## Selection of crystals of space group C2/c by formation energy

Which of 11 crystals of space group C2/c has a formation energy of −1.4813 eV/atom, within a tolerance of 0.0500 eV/atom? To answer this, the formation energy is computed for each candidate in turn with PBE in VASP 6.6.1.

The volumes per atom of the candidates are known from previous calculations and are given below.

```
candidate	volume per atom (Å³)
CaNi8Si3	12.3
Sc2Co3Si5	13.8
InAuO3	14.3
CsFeTe2	39.7
La2GaCo2B2	16.0
AlAuO3	11.9
Y2Mn2AlB2	14.7
CdNiSi2O6	11.5
GaAuO3	12.7
CoAsP3	16.0
BaMn2Al9	19.3
```

Prior results for crystals of space group C2/c suggest that the formation energy is mostly higher where the volume per atom is larger, and the search makes use of this relation. Starting with InAuO3, the calculated formation energy amounts to −0.7869 eV/atom. The value lies above the target. The next candidate is therefore CdNiSi2O6, with a smaller volume per atom of 11.5 Å³, and its calculation yields −2.0041 eV/atom. Joining the last two results by a straight line indicates a volume per atom of roughly 12.7 Å³ for the target. The nearest remaining candidate is GaAuO3 (12.7 Å³), which gives −0.8370 eV/atom. Since the value exceeds the target, the search turns to a crystal with a smaller volume per atom, namely AlAuO3 (11.9 Å³). The result is −1.3363 eV/atom. The search ended without a match. The results obtained and the rule that guided the search indicate that the sought crystal would have a volume per atom between 11.5 Å³ and 11.9 Å³, yet none of the remaining candidates falls within that range. The closest result was that of AlAuO3, at −1.3363 eV/atom.